We want to find, among 15 films that contain vanadium, a crystal with a surface energy of 0.62 J/m², allowing 0.10 J/m² either way. The surface energy is calculated one candidate after another with r2SCAN in VASP 6.6.1.

From earlier calculations we have the mean nearest-neighbour distance for each candidate. These values are shown below.

| candidate | crystal structure | film | mean nearest-neighbour distance (Å) |
|---|---|---|---|
| VMoN2(10-10) | P-3m1 | 9.6 Å | 2.03 |
| NbVO5(010) | Cm | 7.4 Å | 1.73 |
| YVO4(001) | I4_1/a | 11.1 Å | 1.82 |
| V2Zn2O7(110) | C2/m | 15.1 Å | 1.77 |
| V2AsC(11-20) | P6_3/mmc | 7.7 Å | 2.12 |
| VGe2Sb(11-20) | R3m | 5.5 Å | 2.51 |
| NbVC(11-20) | P3m1 | 7.5 Å | 2.02 |
| VWSi4(010) | Cmmm | 15.6 Å | 2.52 |
| VCoSi(110) | half-Heusler | 11.4 Å | 2.28 |
| V2SiC(11-20) | R-3m | 4.3 Å | 2.06 |
| ZrVC2(11-20) | R-3m | 4.7 Å | 2.08 |
| Ti4VN5(001) | Immm | 14.8 Å | 2.06 |
| LaVO4(110) | I4_1/amd | 5.3 Å | 1.82 |
| ZrVN2(10-10) | R-3m | 3.6 Å | 1.99 |
| NbVO4(100) | P-42_1m | 4.7 Å | 1.86 |

Earlier results for films that contain vanadium show that those with a larger mean nearest-neighbour distance mostly have a higher surface energy, and we use this to guide the choice among the candidates. We start with ZrVN2(10-10), for which the calculation gives 2.05 J/m². Since the result is too high, we choose NbVO5(010), whose mean nearest-neighbour distance of 1.73 Å is smaller. The calculation gives 0.53 J/m². The result meets the condition, so this is the crystal sought, found after two runs.